Finding a target effective electron mass among crystals of three elements

The task: find, among 14 crystals of three elements, one with an effective electron mass of 0.63 mₑ, to within 0.04 mₑ. Each candidate is calculated separately with PBEsol in GPAW 26.7.0. The crystal structures were relaxed beforehand with r2SCAN.

Earlier calculations give the band gap of each candidate:

```json
[
  {"candidate": "ZrGeO4", "structure": "P4/nbm", "band gap (eV)": 3.4},
  {"candidate": "Mg3Te2Se", "structure": "C222", "band gap (eV)": 1.1},
  {"candidate": "AlIn7P8", "structure": "P-42m", "band gap (eV)": 0.8},
  {"candidate": "Na2GeS3", "structure": "Cmc2_1", "band gap (eV)": 2.3},
  {"candidate": "Si2SnO6", "structure": "C222", "band gap (eV)": 3.3},
  {"candidate": "CdPbSe2", "structure": "P3m1", "band gap (eV)": 0.9},
  {"candidate": "B4AsP3", "structure": "Cm", "band gap (eV)": 1.0},
  {"candidate": "Tl2TeS4", "structure": "I4/m", "band gap (eV)": 0.8},
  {"candidate": "ZnBe2Cl6", "structure": "C222", "band gap (eV)": 4.6},
  {"candidate": "NbGaBr6", "structure": "R-3", "band gap (eV)": 0.6},
  {"candidate": "ZnBe2F6", "structure": "C222", "band gap (eV)": 5.9},
  {"candidate": "Mg3ZnSe4", "structure": "P-43m", "band gap (eV)": 2.0},
  {"candidate": "PbZrO3", "structure": "cubic perovskite", "band gap (eV)": 2.3},
  {"candidate": "NaPbI3", "structure": "cubic perovskite", "band gap (eV)": 1.3}
]
```

Earlier results for crystals of three elements show that a larger band gap mostly goes with a larger effective electron mass. This guides the choice.

The search begins with Mg3ZnSe4, which gives 0.16 mₑ. Below the target. Next candidate: ZnBe2Cl6, with a larger band gap of 4.6 eV. Result: 0.63 mₑ. This crystal meets the target of 0.63 mₑ. The search ends after two runs.